## Cd2I3Cl (R-3m): adjusting biaxial strain in the (0001) plane to reach a chosen maximum zone-centre phonon frequency without LO shift

We determine the biaxial strain in the (0001) plane for which the maximum zone-centre phonon frequency without LO shift of Cd2I3Cl (R-3m) equals 170 cm⁻¹ within 1 cm⁻¹, and we do so by running PBE+D3(BJ) calculations in VASP 6.6.1. For this question, the available settings are -0.8, 0, +0.8 and +1.6 %, and we cannot compute any values in between.

We begin with a run at -0.8 %, which gives 179 cm⁻¹. I start at one end of the range, and the result is too high. This leaves settings on one side only. With +0.8 %, the value becomes 172 cm⁻¹. The last two runs suggest, by a straight line, that the target lies at about +1.26 %. We therefore run at +1.6 %, the closest available choice, and get 169 cm⁻¹. The search stops here, with three runs in total, because this value matches 170 cm⁻¹ closely enough.